**Matching a wanted band gap within a set of crystals that contain lutetium**

The question is which of 12 crystals that contain lutetium has a band gap of 5.02 eV, within 0.20 eV. We calculate the band gap one candidate at a time, with HSE06 in VASP. For the structures themselves we relied on a previous relaxation with r2SCAN.

The mean atomic mass is already known for each candidate, as listed below.

| candidate | mean atomic mass (u) |
|---|---|
| LuYAl2O6 (Imm2) | 41.4 |
| LuScSiGeO7 (P1) | 39.3 |
| LuNbO4 (P2/c) | 55.3 |
| Lu2SiGeO7 (Cm) | 51.1 |
| Lu4Sb2AsP (P2/m) | 131.2 |
| LuScSi2O7 (C2/c) | 35.3 |
| LuN (rock salt) | 94.5 |
| LuVS4 (I4_1/amd) | 59.0 |
| LuScTa2O8 (P2) | 59.2 |
| LuTa2AlO8 (P2) | 57.7 |
| Na3LuF6 (P2_1/c) | 35.8 |
| LuYV2O8 (I-4) | 41.1 |

Earlier results for crystals that contain lutetium show that those with a higher mean atomic mass mostly have a smaller band gap, and this guides the choice.

We start with LuYAl2O6, which gives 6.22 eV.

Since the value is too high, we pick a candidate with a higher mean atomic mass. That is LuNbO4, at 55.3 u, which yields 4.91 eV.

The search is complete after two runs, since this crystal meets the requirement.